The task is to find, among 10 crystals that contain zirconium, a crystal with a band gap of 5.1 eV, within 0.1 eV. Each candidate is calculated in turn with WC in GPAW. The crystal structures were relaxed beforehand with PBE.

The table below gives the known mean atomic mass of each candidate.

| candidate | structure | mean atomic mass (u) |
|---|---|---|
| CaMgZr2P4 | P4/mmm | 46.34 |
| ZrHfO4 | P2_1 | 55.62 |
| Ca2ZrHfO6 | P4mm | 44.59 |
| ZrTiO4 | P2_1 | 33.85 |
| ZrSiO4 | C2 | 30.55 |
| SrZrO3 | Cmcm | 45.37 |
| ZrTiW2Si4 | Pm | 77.39 |
| ZrWO5 | Pmm2 | 50.72 |
| ZrHfSi2 | P2_1/m | 81.47 |
| Zr3GeO8 | Cmmm | 39.52 |

For crystals that contain zirconium, earlier results suggest a simple guide: a higher mean atomic mass usually comes with a smaller band gap.

1. The search begins with ZrHfO4, which gives 3.6 eV.
2. Since the result is below the target, we pick a crystal with a lower mean atomic mass, namely Zr3GeO8 (39.52 u). It gives 2.2 eV.
3. With Zr3GeO8, the result went the wrong way, so the mean atomic mass clearly is not the whole story. We keep searching. We need to go up, so we try a lower mean atomic mass: ZrSiO4 at 30.55 u, which gives 5.1 eV.

This is close enough, so the search ends with this crystal after three runs.